**Matching a target mean nearest-neighbour distance within crystals that contain zinc**

Problem: which of 14 crystals that contain zinc has a mean nearest-neighbour distance of 2.65 Å, within 0.03 Å? The mean nearest-neighbour distance is calculated with PET-OMAD-S in UPET, one candidate at a time. The table gives the known mean atomic mass of the candidates:

```json
[
  {"candidate": "Mg2Zn3CdSe5S", "structure": "P3m1", "mean atomic mass (u)": 65.3},
  {"candidate": "Zn3SeS2", "structure": "Cm", "mean atomic mass (u)": 56.5},
  {"candidate": "ZnSnN2", "structure": "Pna2_1", "mean atomic mass (u)": 53.0},
  {"candidate": "MgZnP2C2", "structure": "Pmm2", "mean atomic mass (u)": 29.3},
  {"candidate": "Zn4SiGe3As8", "structure": "C2", "mean atomic mass (u)": 69.2},
  {"candidate": "ZnCN2", "structure": "I-42d", "mean atomic mass (u)": 26.4},
  {"candidate": "ZnAg2GeTe4", "structure": "I-4", "mean atomic mass (u)": 108.0},
  {"candidate": "Zn2Cd6Se5S3", "structure": "R3m", "mean atomic mass (u)": 81.0},
  {"candidate": "K4ZnSbAs", "structure": "R3m", "mean atomic mass (u)": 59.8},
  {"candidate": "Zn3Cd3Se2S4", "structure": "P3m1", "mean atomic mass (u)": 68.3},
  {"candidate": "Ti2Zn5Ir", "structure": "I4/mmm", "mean atomic mass (u)": 76.9},
  {"candidate": "CaZn3S4", "structure": "P3m1", "mean atomic mass (u)": 45.6},
  {"candidate": "Zn5TeSe4", "structure": "Imm2", "mean atomic mass (u)": 77.0},
  {"candidate": "Zn3HgTeSe2S", "structure": "Pm", "mean atomic mass (u)": 89.3}
]
```

Among crystals that contain zinc, a higher mean atomic mass has mostly gone with a larger mean nearest-neighbour distance in earlier results, so the search uses this as a guide.

Starting with Zn4SiGe3As8, the result is 2.39 Å. Since the value is too low, the search moves to a higher mean atomic mass. The choice is Zn3HgTeSe2S (89.3 u), which gives 2.45 Å. Below the target: a higher mean atomic mass is needed, and ZnAg2GeTe4, at 108.0 u, gives 2.66 Å. The search therefore ends here, after three runs, with the crystal that reaches 2.65 Å.